The share of P replaced by Sb at which the lattice parameter a of BP (zinc blende) reaches 4.6215 Å within 0.0400 Å is sought. It is determined by PBEsol calculations with VASP. Only 0, 25, 50, 75 and 100 % are supported as settings for new runs.

Starting at 25 %, the result is 4.7000 Å.

Since the result is too high and one run does not show the direction, 0 % is tried next. The result is 4.5211 Å. No setting meets the target. The target of 4.6215 Å lies between the results for the neighbouring settings 0 % and 25 %, but neither result is within the tolerance. The closest is 25 %, with 4.7000 Å. A straight-line interpolation between the two reaches the target at about 14 %.